The aim was to find the biaxial strain in the (001) plane for which the volume per atom of Mo6C5 (C2/m) equals 11.93 Å³ within 0.02 Å³. All runs used LAK in VASP. Calculations are available only at the following settings: -0.8, 0, +0.8 and +1.6 %.

The first setting, 0 %, gives a value of 11.69 Å³.

Because stretching a crystal usually gives it more volume, a value that is too low indicates on which side the target lies. The next run was therefore made at +0.8 % and yielded 11.81 Å³.

The straight line through the last two points meets the target at roughly +1.60 %. We therefore ran +1.6 %, the nearest available setting, and obtained 11.92 Å³.

With the target of 11.93 Å³ reproduced within the tolerance, the search is complete.